This search looks for the strain along [0001] under uniaxial stress that gives Li2Ta3MnO8 (R3m) a mean nearest-neighbour distance of 2.0076 Å. The tolerance is 0.0008 Å. Each run uses PBEsol in VASP. Settings are fixed in advance. They are 0, +1, +2 and +3 %, and runs are possible at these only.

The search starts at +3 %. The result is 2.0092 Å.

The value so far is too high. It is known that stretching a crystal usually moves its atoms apart. The next setting is therefore +1 %. It gives 2.0013 Å.

The target falls between the values at +1 % and +3 %. The next run goes in between, at +2 %. The result is 2.0053 Å.

The target, 2.0076 Å, sits between two neighbouring settings. These are +2 % and +3 %. Each result is outside the tolerance. +3 % gives the nearer value, 2.0092 Å. Interpolating between them gives roughly +2.6 %.